**In search of the right biaxial strain in the (100) plane: the strain normal to the plane of Nb2O5 (C2/m)**

The aim here is to find the biaxial strain in the (100) plane at which Nb2O5 (C2/m) attains a strain normal to the plane of 0.7 %, to within 0.1 %. The answer comes from calculations with r2SCAN+rVV10, run in the unnamed code. Calculations are available only at the following settings: -1.5, -0.75, +0.75 and +1.5 %.

Starting at +0.75 % gives a value of -0.7 %. It is well established that a crystal that is stretched in a plane usually gets thinner across it. As the current result was too low, the setting -1.5 % was the sensible next choice, and it returned 1.4 %. A linear estimate from the two most recent results points to roughly -0.75 %. The closest setting that can be used is -0.75 %, and it yields 0.7 %. That is close enough to the target of 0.7 %, so the search stops after three runs.